Which of 16 crystals of space group P2_1 has a band gap of 1.069 eV, within 0.100 eV? Runs with LDA in GPAW 26.7.0 test one candidate at a time. These calculations start from structures relaxed with another method, PBEsol.

The table gives the known mean atomic mass of each candidate.

```
candidate	mean atomic mass (u)
ZrNbNO3	41
SnSiO4	35
Pd2SiGe	78
Co2SbAsSe2	79
WMoSe6	94
CoRuSi2	54
ScTaO4	48
NiRuSi2	54
Cs2HgBr4	112
YTaO4	56
YAlGaN3	38
WMoO6	47
TiGeN2O	33
Co2SiGe	55
Cs2HgI4	139
SiGeO4	27
```

Earlier results for crystals of space group P2_1 show a trend. Those with a higher mean atomic mass mostly have a smaller band gap. This guides the choice of candidates.

The search starts with TiGeN2O. Result: 2.466 eV. Too high. So the next candidate has a higher mean atomic mass. This is Co2SiGe, at 55 u. Result: 0.000 eV. A straight line through the last two results puts the target at a mean atomic mass of about 45 u. Closest among those left is WMoO6 (47 u), which gives 1.014 eV. It meets the target of 1.069 eV within the tolerance. The search stops after three runs.